For FeIr3Sn4 (R3), the biaxial strain in the (0001) plane is sought that yields a maximum atomic spin moment of 1.93 μB, with a tolerance of 0.01 μB. Answers are obtained from RPBE calculations carried out with SIESTA. Structural relaxation preceded the present calculations and was carried out with PBEsol. The set of settings at which runs were possible comprises 0, +0.8, +1.6 and +2.4 % and no others.

At +0.8 %, the first result is 1.89 μB. The first value is below the target, and a single point cannot show the trend. A run at 0 % therefore follows, giving 1.86 μB.

The straight line through the preceding two runs meets the target at roughly +1.87 %. At the nearest available setting, +1.6 %, the result is 1.93 μB. This falls within the tolerance, and the search is accordingly concluded.